For AlGaAsN (P3m1), I determine with r2SCAN calculations in the unnamed code the thickness of a film with (11-20) faces at which the minimum direct gap comes to 0.343 eV within 0.030 eV. Only the settings 5.4, 7.2, 9 and 10.8 Å could be computed, so the answer has to be chosen from among them.

A first calculation at 7.2 Å results in 0.868 eV. The value lies above the target. With only one point I cannot tell the direction, so I try 10.8 Å next and obtain 0.289 eV. The runs at 7.2 Å and 10.8 Å enclose the target. A run at 9 Å in between yields 0.360 eV. This is close enough to 0.343 eV to meet the tolerance, and I stopped there.